Calculations with PBEsol in the unnamed code are used to search 10 crystals that contain lanthanum for one with a formation energy of -3.033 eV/atom, within 0.080 eV/atom. Only one candidate is calculated at a time.

For all candidates, the mean atomic mass is known in advance. The values are as follows.

| candidate | structure | mean atomic mass (u) |
|---|---|---|
| LaAlO3 | R-3c | 43 |
| Ba2LaRuO6 | R-3 | 61 |
| La2ZrPbO6 | R32 | 67 |
| La2ScInO6 | C2/m | 53 |
| LaN | P6_3/mmc | 76 |
| La2ScGaO6 | C2/m | 49 |
| La3NbO7 | Cmcm | 57 |
| LaCuO3 | R-3c | 50 |
| La2CuO4 | I4/mmm | 58 |
| LaCu2BiSe2O2 | P4mm | 83 |

Among crystals that contain lanthanum, a higher mean atomic mass has mostly been found to go with a higher formation energy. The choice of candidates is guided accordingly.

The first candidate is La2CuO4, and its formation energy is found to be -2.684 eV/atom.

This is too high, so a crystal with a lower mean atomic mass is taken next: La2ScInO6, whose mean atomic mass is 53 u. It gives -3.067 eV/atom.

Since the target of -3.033 eV/atom is met within the tolerance, this crystal is taken as the answer.